Search over 10 crystals that contain magnesium for a minimum direct gap of 2.97 eV, to within 0.10 eV. Calculations: HSE06@PBE in GPAW, one crystal at a time. These calculations use geometries relaxed earlier with PBE. The mean atomic mass of each candidate is already known:

```
candidate,structure,mean atomic mass (u)
MgSe,P6_3mc,52
MgNb2O6,Cmmm,34
Sr2MgWO6,I4/m,48
MgCd2Te3,I-4m2,105
Mg2Hg2TeSe3,Cm,102
Mg3Se2S,I-4m2,44
Mg3Zn2CdSe6,P3m1,66
Mg5ZnO6,P31m,24
Mg3ZnSi2O8,R-3m,23
Mg4SiSnO8,P2/m,27
```

In earlier results for crystals that contain magnesium, a smaller minimum direct gap was mostly found together with a higher mean atomic mass. This steers the choice. First candidate: MgCd2Te3, minimum direct gap 1.79 eV. Going to a lower mean atomic mass because the value is too low: Mg3Zn2CdSe6, mean atomic mass 66 u, result 2.05 eV. Too low, so next a crystal with a lower mean atomic mass: Sr2MgWO6 (mean atomic mass 48 u), which gives 4.76 eV. Linear estimate from the last two results: target near a mean atomic mass of 60 u. Closest remaining candidate is MgSe (52 u). Result: 3.44 eV. Search closed without a match. Going by the results so far and the rule used to guide the search, the crystal sought should have a mean atomic mass between 52 u and 66 u, but none of the untried candidates falls in that range. Closest result: MgSe, at 3.44 eV.